Calculations with optB88-vdW in Quantum ESPRESSO 7.5 were run for BaHfGa2O6 (I-42m) to find the pressure giving a band gap of 3.01 eV, within 0.02 eV. The geometries came from an earlier relaxation with PBEsol. Runs could be carried out only at 0, 1.5, 3, 4.5 and 6 GPa.

Starting at 0 GPa, the calculation returned 2.71 eV. The first result, obtained at the end of the available range, was too low. Only one direction was left to search, and 1.5 GPa was tried next. It gave 2.81 eV.

Drawing a straight line through the last two results gave about 4.5 GPa for the target. The run at 4.5 GPa, the nearest possible setting, gave 3.01 eV. The value fell within the tolerance around the target of 3.01 eV, which ended the search.